Finding a crystal with a set maximum zone-centre phonon frequency without LO shift among crystals of space group P4mm

Aim: among 14 crystals of space group P4mm, find one with a maximum zone-centre phonon frequency without LO shift of 782.08 cm⁻¹ (tolerance 20.00 cm⁻¹). Each candidate is calculated in turn with SevenNet-0, using SevenNet. From previous calculations, the mean nearest-neighbour distance of each candidate is as follows.

```
candidate     mean nearest-neighbour distance (Å)
Sr2HfTiO6                                  2.1468
ZrHfPb2O6                                  2.1552
HfTi2Ge3O9                                 1.9666
BaZrRuPbO6                                 2.1634
MgTiO3                                     1.8918
ZrHfGe2O6                                  2.0485
ZrHfSn2O6                                  2.0953
TiAlCoCu                                   2.5179
CaYCuAgO5                                  2.1293
LiScZn4Ge4                                 2.5765
ZrTiSn2O6                                  2.0144
LiSnO3                                     2.0521
Fe2Co3Cu2Pt7                               2.6513
SrZrIn3Sn3                                 3.1653
```

Within crystals of space group P4mm, earlier results suggest that a larger mean nearest-neighbour distance mostly means a lower maximum zone-centre phonon frequency without LO shift. Candidates picked with that in mind. For CaYCuAgO5, taken first, the calculated maximum zone-centre phonon frequency without LO shift is 563.45 cm⁻¹. The value is too low, so the next pick has a smaller mean nearest-neighbour distance. MgTiO3, with 1.8918 Å, gives 827.86 cm⁻¹. A straight line through the last two results puts the target at a mean nearest-neighbour distance of about 1.9329 Å. Nearest of those left is HfTi2Ge3O9, at 1.9666 Å, and it gives 971.13 cm⁻¹. This went the wrong way. HfTi2Ge3O9 does not follow the rule, so there is more to it than the mean nearest-neighbour distance. Search continues. Result above target. Next candidate ZrHfSn2O6, whose mean nearest-neighbour distance of 2.0953 Å is larger. It gives 719.48 cm⁻¹. Linear estimate from the last two results: target near a mean nearest-neighbour distance of 2.0633 Å. Closest remaining candidate is LiSnO3 (2.0521 Å). Result: 654.27 cm⁻¹. Against the rule of thumb, LiSnO3 ends up further from the target. Evidently the mean nearest-neighbour distance alone does not decide it. Continuing the search. Result below target. Next candidate ZrTiSn2O6, whose mean nearest-neighbour distance of 2.0144 Å is smaller. It gives 784.88 cm⁻¹. This is the crystal sought (target 782.08 cm⁻¹). Search stopped after six runs.